**Selection of a crystal by volume per atom among crystals that contain rubidium**

Which of 15 crystals that contain rubidium has a volume per atom of 16.05 Å³ within 2.00 Å³? Candidates are calculated one after the other with r2SCAN in the unnamed plane-wave code.

The following table lists the candidates with their mean atomic masses, which are known beforehand.

| candidate | structure | mean atomic mass (u) |
|---|---|---|
| RbCdCO3F | P-6m2 | 40 |
| Rb2BrCl | R-3m | 72 |
| RbZnI3 | cubic perovskite | 106 |
| Rb3H | P-3m1 | 64 |
| RbMgSbO3 | R3m | 47 |
| RbCdI3 | cubic perovskite | 116 |
| Rb2BiSb2 | Immm | 125 |
| RbBr | CsCl type | 83 |
| Rb2TlRhF6 | Fm-3m | 59 |
| Rb2NaCrF6 | Fm-3m | 36 |
| RbAgBr2 | R-3m | 88 |
| RbBr | zinc blende | 83 |
| RbBr | rock salt | 83 |
| RbCl | CsCl type | 60 |
| RbBr | NiAs type | 83 |

Among crystals that contain rubidium, a higher mean atomic mass has mostly been found together with a larger volume per atom in earlier results. This trend is used to select candidates.

Starting with RbCl, the result is 30.41 Å³. Above target. Next is Rb2NaCrF6, with a lower mean atomic mass (36 u). Result: 14.79 Å³. This crystal is the one sought, and the search ends.